The question is which biaxial strain in its plane brings the mean nearest-neighbour distance of ZrTeSe (single layer) to 2.7439 Å, within 0.0020 Å. Runs with r2SCAN in GPAW are used to find it. The available runs cover the settings -3, -1.5, 0, +1.5 and +3 %. No other setting can be run.

The first run, at 0 %, gives 2.7652 Å. It is known that stretching a crystal usually moves its atoms apart. With the current value too high, this fixes the side on which the next setting lies. The run at −1.5 % gave 2.7538 Å. Drawing a straight line through the last two points places the target near −2.8 %. At −3 %, the nearest setting, the result is 2.7432 Å. The target was 2.7439 Å, and this result lies within the tolerance. The search therefore ends.

The runs described above are summarised below in chronological order.

```
strain (%)  mean nearest-neighbour distance (Å)
0                                        2.7652
−1.5                                     2.7538
−3                                       2.7432
```